This search looked for the strain along [1-100] under uniaxial stress that brought the volume per atom of LuGaO3 (P6_3/mmc) to 11.798 Å³, with a tolerance of 0.010 Å³, using MACE-MPA-0+D3(BJ) in MACE. The workflow allowed runs at -3.6, -2.4, -1.2 and 0 % and at no other settings.

Starting at 0 %, the calculated value was 11.920 Å³.

Because stretching a crystal usually gives it more volume, a result that was too high indicated which side to search next. The workflow ran -2.4 % and obtained 11.824 Å³.

The last two runs, joined by a straight line, pointed to about -3.0 %. At -3.6 %, the closest available setting, the result was 11.775 Å³.

The workflow stopped without success. Neither -3.6 % nor -2.4 %, adjacent among the available settings, gave a result within the tolerance, although the target of 11.798 Å³ lay between them. -3.6 % was the closer, giving 11.775 Å³. A linear estimate put the matching setting at about -3.0 %.